The biaxial strain in the (001) plane is sought at which the mean nearest-neighbour distance of NbW3SeS7 (Pm) reaches 2.428 Å, within 0.001 Å. This is answered by calculations with PBE+D3(BJ) in VASP 6.6.1. Only the settings -2, -1, 0, +1 and +2 % are available for runs.

A first run at 0 % gives 2.422 Å. +2 % is chosen next. The reason is that the current value is too low and stretching a crystal usually moves its atoms apart. The run at +2 % gives 2.434 Å. The target is placed at about +1.0 % by a straight line through the last two runs. The run at +1 %, the nearest setting, gives 2.428 Å. The result is close enough to 2.428 Å, and the search is complete.